Using PBE in GPAW, we search for the biaxial strain in the (010) plane at which the band gap of AlAgSeS (Cc) equals 1.436 eV within 0.006 eV. The available runs cover -1.5, -0.75, 0, +0.75 and +1.5 %, and no other settings.

The first run, at +1.5 %, gives 1.383 eV. With +0.75 %, the next run gives 1.411 eV. This is the only direction left, because the first run used the last setting at one end of the range and its value was too low.

The linear estimate from the last two runs is about +0.08 %. Of the available settings, 0 % is nearest. It gives 1.439 eV. The result is within the tolerance, and the search is finished after three runs.